InAs (zinc blende): share of As replaced by Sb required for a given volume per atom

Task: find the share of As replaced by Sb that brings the volume per atom of InAs (zinc blende) to 29.65 Å³ (tolerance 0.30 Å³). Method: PBE, program: the unnamed code. The set of settings for which results can be obtained is limited to 0, 25, 50, 75 and 100 %.

A first calculation at 25 % returns 31.29 Å³.

This is too high. One run does not show which way to go, so a second run is made at 0 %. It gives 29.62 Å³. This meets the target 29.65 Å³ within the tolerance. The search ends, having taken two runs.